For CdCu2SnO4 (P-3m1), we search for the biaxial strain in the (0001) plane that gives a volume per atom of 14.250 Å³, within 0.020 Å³, using PBEsol as implemented in the unnamed code. We compute this quantity only at -0.75, 0, +0.75 and +1.5 %.

The search begins at 0 %, which yields 14.380 Å³.

The value so far is too high. Since stretching a crystal usually gives it more volume, the next run uses −0.75 %, which gives 14.245 Å³.

This run satisfies the tolerance and completes the search.